The aim was to find which of 16 crystals that contain nitrogen had a formation energy of −0.99 eV/atom, within 0.07 eV/atom. The formation energy was calculated with LDA in CP2K for one candidate at a time. The following table records the volume per atom of the candidates, taken from calculations made earlier.

| candidate | volume per atom (Å³) |
|---|---|
| Si3Ge2CN8 (Pm) | 10.031 |
| Y6ScAlN8 (C2/m) | 12.877 |
| YSc2InN4 (C2/m) | 12.017 |
| Ga2PN (P3m1) | 15.262 |
| Cr3AlN (Pm-3m) | 10.533 |
| Sc2Al2InN5 (R-3m) | 10.069 |
| AlGa2P2N (I-4m2) | 16.626 |
| AlGa2InPN3 (Pm) | 13.921 |
| YAl2GaN4 (P-42m) | 12.102 |
| ScGaInN3 (P2_1) | 13.315 |
| ZnSiN2 (P3m1) | 10.212 |
| Al2GaPN2 (P3m1) | 13.327 |
| Ti5CN4 (C2/m) | 9.186 |
| InAlN2 (Pmn2_1) | 12.486 |
| GaInBN3 (Imm2) | 10.290 |
| In4SbP2N (R3m) | 24.254 |

Earlier work on crystals that contain nitrogen had shown a general tendency for a larger volume per atom to accompany a higher formation energy, and the search followed this tendency.

In4SbP2N was calculated first, and its formation energy was found to be 0.00 eV/atom.

To lower the result, a candidate with a smaller volume per atom was selected, namely Ga2PN (15.262 Å³). It gave −0.34 eV/atom.

Being too high, the result led to the choice of YSc2InN4, a crystal with a smaller volume per atom of 12.017 Å³, which yielded −1.70 eV/atom.

A straight line through the last two results put the target at a volume per atom of about 13.711 Å³. Of the candidates left, AlGa2InPN3 came nearest, at 13.921 Å³, and it gave −0.54 eV/atom.

By a linear estimate from the two latest results, the target corresponds to a volume per atom of about 13.182 Å³. The closest remaining candidate, ScGaInN3 at 13.315 Å³, yielded −0.99 eV/atom.

This crystal satisfied the requirement of −0.99 eV/atom, and the search closed after five runs.